This section seeks the biaxial strain in the (10-10) plane that brings the mean nearest-neighbour distance of WMoN2 (P3m1) to 2.1686 Å within 0.0008 Å, using a series of PET-OMAD-S calculations in UPET. The set of settings at which calculations were possible is limited to -1, -0.5, 0, +0.5 and +1 %.

The first calculation, at 0 %, gives 2.1616 Å. Given that the present result is too low, and given that stretching a crystal usually moves its atoms apart, the appropriate next setting is +1 %. It gives 2.1686 Å. The result at +1 %, 2.1686 Å, satisfies the target, so +1 % is taken as the answer.